Tuning the minimum direct gap of MgO (rock salt) by thickness of a film with (110) faces

This search looks for the thickness of a film with (110) faces that gives MgO (rock salt) a minimum direct gap of 2.112 eV, within 0.030 eV. All runs use PBEsol in GPAW. The available settings are 4.5, 8.9, 13.4 and 17.9 Å. No others can be run.

Run 1, at 17.9 Å: 2.211 eV.

An extreme setting was used for the first run. The value it gave was too high. The search can only move one way from there. 8.9 Å came next. It gave 2.103 eV.

This lies within the tolerance. The search ends.